Pressure required for a target volume per atom of Y (hcp)

Calculations with PBEsol in the unnamed code determine the pressure at which the volume per atom of Y (hcp) comes to 28.6 Å³, within 0.1 Å³. Calculations are available only at 0, 1.5, 3 and 4.5 GPa.

Starting at 0 GPa gives 31.4 Å³. Because pressure lowers the volume per atom, a value that is too high calls for a move to 3 GPa. That setting gives 29.4 Å³. The last two runs, joined by a straight line, reach the target at about 4.2 GPa. The run at 4.5 GPa, the nearest setting, yields 28.5 Å³. The target 28.6 Å³ is met within the tolerance, which ends the search after three runs.